A search of films that contain molybdenum for a given density of states near the Fermi level

Out of 12 films that contain molybdenum we seek one whose density of states near the Fermi level is 0.94 states/eV per atom to within 0.02 states/eV per atom, computing the density of states near the Fermi level for one candidate at a time with PBE in Quantum ESPRESSO 7.5. For each candidate, the table lists the mean nearest-neighbour distance obtained in earlier calculations.

```json
[
  {"candidate": "Zr3MoN4(11-20)", "crystal structure": "P-6m2", "film": "6.2 Å", "mean nearest-neighbour distance (Å)": 2.1188},
  {"candidate": "HfMoP2(010)", "crystal structure": "Imm2", "film": "6.8 Å", "mean nearest-neighbour distance (Å)": 2.5047},
  {"candidate": "CsFeMoP2(100)", "crystal structure": "I-4m2", "film": "7.9 Å", "mean nearest-neighbour distance (Å)": 2.5733},
  {"candidate": "Rh2Mo(11-20)", "crystal structure": "–", "film": "8 Å, Mo at the surface", "mean nearest-neighbour distance (Å)": 2.5993},
  {"candidate": "MoSiC2(11-20)", "crystal structure": "R3m", "film": "6.2 Å", "mean nearest-neighbour distance (Å)": 1.8817},
  {"candidate": "TiMoN2(11-20)", "crystal structure": "P-6m2", "film": "5.7 Å", "mean nearest-neighbour distance (Å)": 2.0470},
  {"candidate": "PtMo(100)", "crystal structure": "–", "film": "9 Å, Mo at the surface", "mean nearest-neighbour distance (Å)": 2.6719},
  {"candidate": "MoP4(001)", "crystal structure": "C2/c", "film": "5.5 Å", "mean nearest-neighbour distance (Å)": 2.2274},
  {"candidate": "TiNb2MoN4(11-20)", "crystal structure": "P-6m2", "film": "4.4 Å", "mean nearest-neighbour distance (Å)": 2.0395},
  {"candidate": "Nb3Mo4(001)", "crystal structure": "C2/m", "film": "21.3 Å", "mean nearest-neighbour distance (Å)": 2.7252},
  {"candidate": "WMo2(001)", "crystal structure": "Fmmm", "film": "6.7 Å", "mean nearest-neighbour distance (Å)": 2.6797},
  {"candidate": "Nb2MoCN2(11-20)", "crystal structure": "P-6m2", "film": "4.4 Å", "mean nearest-neighbour distance (Å)": 2.0877}
]
```

A guide for the search comes from earlier results for films that contain molybdenum. Within this group, a larger mean nearest-neighbour distance mostly goes with a higher density of states near the Fermi level. The first run is for Nb2MoCN2(11-20) and gives 0.79 states/eV per atom. The value is too low, so the search turns to a larger mean nearest-neighbour distance: MoP4(001), at 2.2274 Å, gives 0.39 states/eV per atom. With MoP4(001) the value moved away from the target, contrary to the rule of thumb. The mean nearest-neighbour distance evidently does not decide everything, and the search goes on. Since the value is too low, the next crystal should have a larger mean nearest-neighbour distance. The choice is WMo2(001), at 2.6797 Å, and it yields 0.99 states/eV per atom. From the last two points, a straight line suggests a mean nearest-neighbour distance of about 2.6420 Å. Among those left, PtMo(100) is closest at 2.6719 Å. Its result is 0.95 states/eV per atom. With this the search is complete. This crystal meets the target of 0.94 states/eV per atom within the tolerance.